Target: a maximum gap near the Fermi level of 1.729 eV, within 0.100 eV. Candidates: 8 point defects in crystals that contain silicon. Method: PBE in VASP, one candidate per run.

Values of distance to the site's neighbours for each candidate, from earlier calculations, are listed below.

```
candidate  crystal structure                      defect  mean distance to neighbours (Å)
Si                   diamond  Ge-doped, cell of 54 atoms                            2.407
Si5Sn                   P2/m  Sb-doped, cell of 24 atoms                            2.657
ZrSiC2                  P3m1  La-doped, cell of 32 atoms                            2.363
ZrHfSi2O8              I-4m2                       25% B                            1.494
Si3Ge2O10                 C2  In-doped, cell of 30 atoms                            2.047
SiO2                  rutile                       25% F                            2.290
Si3Ge                  P-4m2  As-doped, cell of 32 atoms                            2.455
Si5SnC6                 P3m1  In-doped, cell of 36 atoms                            2.190
```

Earlier results for point defects in crystals that contain silicon show that those with a larger distance to the site's neighbours mostly have a smaller maximum gap near the Fermi level. This guides the choice of candidates.

1. First run: ZrHfSi2O8 with 25% B, with a maximum gap near the Fermi level of 4.211 eV.
2. Too high. Moving to a larger distance to the site's neighbours, the next run is In-doped Si3Ge2O10 (distance to the site's neighbours 2.047 Å), with a result of 3.962 eV.
3. The result exceeds the target. The next candidate has a larger distance to the site's neighbours: As-doped Si3Ge (2.455 Å), which gives 0.496 eV.
4. A linear estimate from the last two results gives a distance to the site's neighbours of roughly 2.310 Å. The closest remaining candidate is SiO2 with 25% F (2.290 Å), with a result of 1.704 eV.

The crystal therefore matches the target, and no further candidates are needed.